# Searching among films with (10-10) faces for a given maximum atomic spin moment

This search looked for a crystal among 15 films with (10-10) faces with a maximum atomic spin moment of 1.0 μB, within 0.1 μB. The maximum atomic spin moment was computed one candidate at a time, with PBEsol in Quantum ESPRESSO 7.5.

From earlier calculations, the density of states near the Fermi level of every candidate was already known. These values are listed below.

```
candidate         crystal structure                     film  DOS within 0.2 eV of the Fermi level (states/eV per atom)
Fe2Si(10-10)                  P-3m1                    6.7 Å                                                      0.854
CrPdSiSb(10-10)                   –   7 Å, Si at the surface                                                      0.612
Cr3Te2Se(10-10)                   –  10 Å, Se at the surface                                                      0.610
Fe3TeSe2(10-10)                   –  10 Å, Te at the surface                                                      1.153
FePd(10-10)               NiAs type                    9.3 Å                                                      0.805
MnZnSe2(10-10)                P-3m1                    6.5 Å                                                      0.285
FeGe(10-10)                  P6/mmm                    7.1 Å                                                      0.828
CoRh(10-10)               NiAs type                    6.8 Å                                                      1.484
Fe5Ge3Pb2(10-10)                  –   7 Å, Pb at the surface                                                      0.830
CrSb(10-10)               NiAs type                   13.7 Å                                                      0.506
CrPdSbAs(10-10)                   –   7 Å, As at the surface                                                      0.557
FeSb(10-10)               NiAs type                    6.8 Å                                                      1.565
CoCu(10-10)               NiAs type                    6.4 Å                                                      0.951
NiPt(10-10)                    R-3m                    5.4 Å                                                      1.638
Ta3Mo2N5(10-10)                   –   8 Å, Mo at the surface                                                      0.580
```

For films with (10-10) faces, earlier results had shown that a higher density of states near the Fermi level mostly went with a smaller maximum atomic spin moment. The next candidate was chosen with this in mind.

First, FeSb(10-10) was calculated, giving a maximum atomic spin moment of 1.9 μB. This was too high, so a crystal with a higher density of states near the Fermi level was chosen next: NiPt(10-10), whose density of states near the Fermi level was 1.638 states/eV per atom. It gave 1.0 μB. At 1.0 μB, NiPt(10-10) was close enough to 1.0 μB, and the search was complete after two runs.